A crystal with a Young's modulus of 95.78 GPa, to within 4.00 GPa, is to be found among 13 crystals that contain tungsten. Each candidate is calculated in turn with r2SCAN+rVV10 in the unnamed plane-wave code. The formation energy of each candidate, known from earlier calculations, is listed in the following table.

| candidate | structure | formation energy (eV/atom) |
|---|---|---|
| WPbSe4 | I4_1/a | -0.2954 |
| W3MoS8 | P-6m2 | -1.0129 |
| WMoO4 | P-6m2 | -2.0829 |
| W3MoSe8 | P-6m2 | -0.6498 |
| WMoSe2S2 | P3m1 | -0.8455 |
| W4Te5S3 | Cm | -0.3902 |
| W2Te3S | Cm | -0.2767 |
| WMoS4 | P-6m2 | -1.0317 |
| W3MoTe8 | P-6m2 | -0.1390 |
| W3MoO8 | P-6m2 | -2.0884 |
| WMoSe4 | P-6m2 | -0.6852 |
| WTe2 | P6_3/mmc | -0.0833 |
| WMoSe2S2 | P-6m2 | -0.8610 |

Earlier results for crystals that contain tungsten show that those with a higher formation energy mostly have a lower Young's modulus. This was used to guide the choice of candidates. WTe2 is calculated first. A Young's modulus of 76.83 GPa is obtained. The last value lies below the target. Moving to a lower formation energy, W4Te5S3 (-0.3902 eV/atom) is calculated, and 77.22 GPa is obtained. A crystal with a lower formation energy is required, as the last value is too low. WMoSe4, whose formation energy is -0.6852 eV/atom, yields 87.85 GPa. A straight line through the last two results puts the target at a formation energy of about -0.9053 eV/atom. Of the remaining candidates, WMoSe2S2 (P-6m2) comes closest (-0.8610 eV/atom), and it gives 94.31 GPa. The target 95.78 GPa is thereby met, so this crystal was taken as the one looked for.